Question: which of 11 crystals of three elements has a basal-plane phonon-limited electron mobility at 300 K of 430.55 cm²/(V s), within 20.00 cm²/(V s)? The basal-plane phonon-limited electron mobility at 300 K is calculated with r2SCAN in VASP, one candidate at a time. For the mobility, the bands were fitted to HSE06 in VASP, and the electron–phonon couplings come from a GGA in Quantum ESPRESSO. Below is the effective electron mass for each candidate, taken from earlier calculations.

| candidate | structure | electron mass (mₑ) |
|---|---|---|
| Sr2SeS | P4/mmm | 0.4 |
| MgZnS2 | R3m | 0.2 |
| Si2BP | I-42d | 0.3 |
| YAgS2 | P3m1 | 0.9 |
| AlPSe4 | I-4 | 0.7 |
| Al2BP3 | P3m1 | 0.4 |
| TiSnS4 | I-4 | 0.7 |
| Zn3CdO4 | R-3m | 0.2 |
| InAuS2 | R-3m | 0.2 |
| Ca3SeS2 | P-3m1 | 0.4 |
| SrCa2N2 | P-3m1 | 0.3 |

For crystals of three elements, a larger effective electron mass mostly goes with a lower basal-plane phonon-limited electron mobility at 300 K. We use this to pick the next candidate.

First candidate: Ca3SeS2, giving 72.33 cm²/(V s). The last result is too low. So a crystal with a smaller effective electron mass is next: Zn3CdO4, with 0.2 mₑ. It gives 427.57 cm²/(V s). This is the crystal that was sought.